At which share of P replaced by C does the lattice parameter a of TaP (WC type) reach 3.23 Å, within 0.01 Å? Calculations with PBEsol in the unnamed code answer this. We are restricted to runs at 0, 33.3, 66.7 and 100 %.

The first run, at 66.7 %, gives 3.14 Å.

Too low so far. To learn which way the value moves, we make a second run at 33.3 %, which gives 3.23 Å.

This meets the target of 3.23 Å within the tolerance, and the search ends.